This section describes a search among 10 crystals that contain phosphorus for one whose density of states near the Fermi level equals 0.363 states/eV per atom, within 0.010 states/eV per atom. Each candidate is calculated individually with PBEsol+D3(BJ) in GPAW. The geometries were taken from an earlier relaxation carried out with PBE+D3(BJ). The table below gives the known mean atomic mass of every candidate.

| candidate | structure | mean atomic mass (u) |
|---|---|---|
| AuSbPCl | P3m1 | 96.29 |
| AlPN2 | P-6m2 | 21.49 |
| AuBiPF | P3m1 | 113.98 |
| AuSbPI | P3m1 | 119.15 |
| Cd2BiPTe6 | P31m | 123.04 |
| AlB3P2N2 | P3m1 | 18.67 |
| AlInP2 | P-3m1 | 50.94 |
| HgPBr | Cm | 103.82 |
| GaB3P2N2 | P3m1 | 24.01 |
| InB3P2N2 | P3m1 | 29.65 |

Previous calculations on crystals that contain phosphorus show a tendency for the density of states near the Fermi level to be higher when the mean atomic mass is higher. This tendency informs the choice of the next candidate. The first calculation is carried out for Cd2BiPTe6 and yields a density of states near the Fermi level of 0.469 states/eV per atom. The target has been exceeded, which calls for a lower mean atomic mass. The next candidate is AuSbPCl, with 96.29 u, and the result is 0.365 states/eV per atom. At 0.365 states/eV per atom, the value for AuSbPCl is sufficiently close to 0.363 states/eV per atom, completing the search after two runs.